## Finding a crystal with a given elastic constant C12 among crystals of space group P3m1

MACE-MPA-0+D3(BJ) calculations in MACE, done one candidate at a time, are used to find which of 9 crystals of space group P3m1 has an elastic constant C12 within 4 GPa of 37 GPa.

The following table collects the volume per atom of the candidates, as obtained in earlier calculations.

| candidate | volume per atom (Å³) |
|---|---|
| La5LuO9 | 15.50 |
| Mo4SeS7 | 18.03 |
| HfSeS | 22.74 |
| VSnS4 | 19.67 |
| ZrTiSe2S2 | 21.58 |
| Al4SbAs2P | 23.40 |
| CuSbPCl | 19.63 |
| ScGaIn2As4 | 27.26 |
| ScAl2InN4 | 12.55 |

Earlier results for crystals of space group P3m1 show that those with a larger volume per atom mostly have a lower elastic constant C12, and we use this to guide the choice.

We start with ZrTiSe2S2, which gives 31 GPa. Since the result is below the target, the next candidate should have a smaller volume per atom. We choose VSnS4 (19.67 Å³), which gives 39 GPa. This crystal meets the target within the tolerance, and no further candidates need to be checked.